For La2SnS2N2 (P-6m2), we search for the pressure that yields a volume per atom of 19.4 Å³, allowing a deviation of 0.1 Å³. Each trial is a calculation with PBEsol in VASP. For this question we are restricted to runs at 0, 1, 2 and 3 GPa.

The first run, at 1 GPa, gives 19.8 Å³.

The result up to this point is too high. It is known that pressure lowers the volume per atom, so the setting has to be shifted accordingly, and with 3 GPa the calculation gives 19.4 Å³.

Since this is within the tolerance, no further runs are needed, and the search ends after two runs.